Screening crystals of space group Pmm2 for a target density

One candidate at a time, the density of 12 crystals of space group Pmm2 is calculated with PET-OMat-S in UPET 0.3.1 until one comes to 4.625 g/cm³ within 0.200 g/cm³. The candidates are listed below with their mean atomic mass, which is already known.

| candidate | mean atomic mass (u) |
|---|---|
| Ag5PdSn2 | 110 |
| GaAuAsP | 93 |
| CoNiIrRuSi8 | 53 |
| ZrSiGe2O6 | 36 |
| Si3Ge5 | 56 |
| HgPbTeSe | 154 |
| FeCoPt2 | 126 |
| AlNi2Sb | 67 |
| MnNi6Pt | 75 |
| TaNb3CN3 | 64 |
| In2Ni3Cu3 | 75 |
| LiHf2InO6 | 57 |

For crystals of space group Pmm2, earlier data link a higher mean atomic mass to a higher density in most cases, and this steers the selection.

1. First comes MnNi6Pt. Its density is 10.638 g/cm³.
2. The last result is too high, so a crystal with a lower mean atomic mass comes next: ZrSiGe2O6, at 36 u. It gives 4.675 g/cm³.

Close enough to 4.625 g/cm³, so this crystal is the one looked for.